Which of 12 crystals of two elements has a volume per atom of 10.7 Å³, to within 0.9 Å³? The volume per atom is calculated for one candidate at a time, with CHGNet 0.3.0+D3(BJ) in the chgnet package. Each candidate is listed below together with its mean atomic mass, which is known in advance.

| candidate | structure | mean atomic mass (u) |
|---|---|---|
| CF4 | C2/c | 18 |
| K3P | P6_3/mmc | 37 |
| SnO2 | Fd-3m | 50 |
| GeO2 | Fd-3m | 35 |
| HfS3 | P2_1/m | 69 |
| TiO2 | Pbcn | 27 |
| GdO | zinc blende | 87 |
| InSb | zinc blende | 118 |
| GaSe | P-6m2 | 74 |
| AlN | zinc blende | 20 |
| LiC | Immm | 9 |
| Nb2O5 | P2_1/m | 38 |

In earlier results for crystals of two elements, crystals with a higher mean atomic mass have usually had a larger volume per atom. The search makes use of this trend. The search begins with HfS3, for which the result is 19.5 Å³. Too high. A lower mean atomic mass should help, so Nb2O5 is next, with a mean atomic mass of 38 u. It gives 12.5 Å³. From a straight line through the two most recent results, we need a mean atomic mass of about 30 u. TiO2, with 27 u, is the closest of the remaining candidates and gives 10.3 Å³. As this falls within the tolerance, the search ends with this crystal, after three runs in total.